This search runs through 10 crystals that contain zinc, one calculation at a time, until one has a minimum direct gap of 1.299 eV, within 0.040 eV. All calculations use PBE+D3(BJ) in Quantum ESPRESSO. The atomic positions and cell shapes come from an earlier relaxation with PBEsol, a different method from the one used for the values themselves.

The following table shows the mean atomic mass of each candidate, a property available before the search begins.

```json
[
  {"candidate": "MgZn2CdSe4", "structure": "Pm", "mean atomic mass (u)": 72.9},
  {"candidate": "ZnHgPI", "structure": "Pmm2", "mean atomic mass (u)": 106.0},
  {"candidate": "SrZn3O4", "structure": "R-3m", "mean atomic mass (u)": 43.5},
  {"candidate": "Zn8Se3S5", "structure": "P3m1", "mean atomic mass (u)": 57.5},
  {"candidate": "Zn7Se3S4", "structure": "R3m", "mean atomic mass (u)": 58.8},
  {"candidate": "MgZn2O3", "structure": "I-4m2", "mean atomic mass (u)": 33.8},
  {"candidate": "MgZn2Be2O5", "structure": "Cm", "mean atomic mass (u)": 25.3},
  {"candidate": "MgZn2CdS4", "structure": "Pm", "mean atomic mass (u)": 49.5},
  {"candidate": "MgZn3Se2S2", "structure": "P3m1", "mean atomic mass (u)": 55.3},
  {"candidate": "MgZnO2", "structure": "Pmmn", "mean atomic mass (u)": 30.4}
]
```

Previous results for crystals that contain zinc point to a pattern. Those with a higher mean atomic mass tend to have a smaller minimum direct gap, and this pattern steers the search. First in line is ZnHgPI, with a result of 1.235 eV. Too low, so we move to a lower mean atomic mass. The choice is MgZn2CdSe4, whose mean atomic mass is 72.9 u, and its result is 1.323 eV. With this, the target of 1.299 eV is met within the tolerance, and the search among the crystals is over.